To find the biaxial strain in the (0001) plane that brings the density of ScInAg2O4 (P-3m1) to 6.22 g/cm³ (tolerance 0.01 g/cm³), we ran a series of PBEsol calculations in SIESTA. Within this study, runs can be made at -1, 0, +1 and +2 % and at no other setting.

We started at 0 %, which gives 6.41 g/cm³. At this stage the result was too high. It is known that stretching a crystal usually lowers its density, so +1 % was chosen next, giving 6.32 g/cm³. The linear estimate from the last two runs is about +2.1 %. Choosing the nearest setting, +2 %, gives 6.23 g/cm³. No further settings were tried, as this value falls within the tolerance. The search thus required three runs.

All calculations from this search appear in the following table, in the order in which they were run.

```
strain (%)  density (g/cm³)
0                      6.41
1                      6.32
2                      6.23
```